We search 12 films with (001) faces that contain silicon for one with a work function of 4.765 eV, give or take 0.040 eV, running PBEsol in VASP 6.6.1 for one candidate at a time. Earlier calculations supply the mean nearest-neighbour distance of the candidates. They appear in the following table.

```
candidate      crystal structure                    film  mean nearest-neighbour distance (Å)
TaSi2(001)                I4/mmm                   4.1 Å                               2.5082
NiSi(001)                      –  9 Å, Ni at the surface                               2.3096
TiNbSi4(001)                C2/m                  14.3 Å                               2.4773
Ru2SiGe(001)                P2_1                  14.3 Å                               2.3980
ZrSi2(001)                  Fddd                   6.7 Å                               2.5735
TiSiSn(001)                    –  7 Å, Sn at the surface                               2.5724
TiTaSi4(001)                P2/c                   8.3 Å                               2.5054
MoSiGe(001)                    –  8 Å, Ge at the surface                               2.5946
SrSiP(001)                     –  9 Å, Si at the surface                               2.3965
CoRuSiGe(001)               P2_1                  14.1 Å                               2.3457
TiIrSi2(001)              P2_1/m                  12.0 Å                               2.4065
Si(001)                 I4_1/amd                   4.6 Å                               2.4062
```

The choice follows a trend from earlier results: in films with (001) faces that contain silicon, the mean nearest-neighbour distance and work function mostly move in opposite directions, so a larger mean nearest-neighbour distance points to a smaller work function. Si(001) goes first, with a work function of 3.855 eV. Since the value is too low, we try NiSi(001), which has a smaller mean nearest-neighbour distance (2.3096 Å). Result: 4.782 eV. This crystal is the one the search looks for, so it stops here.